Worked example: the pressure at which VCoB2 (I-4m2) reaches a given density

The task is to find the pressure at which VCoB2 (I-4m2) has a density of 6.74 g/cm³, within 0.01 g/cm³. Each trial is a PBEsol calculation in the unnamed code. It should be borne in mind that the computations are limited to 0, 2.5, 5 and 7.5 GPa.

Starting at 0 GPa, the result is 6.63 g/cm³.

As the current value is too low and pressure raises the density, the search moves to 2.5 GPa. This gives 6.69 g/cm³.

A straight line through the last two runs reaches the target at about 4.6 GPa. The nearest available setting is 5 GPa, which gives 6.74 g/cm³.

This meets the target of 6.74 g/cm³ within the tolerance, and the search ends after three runs.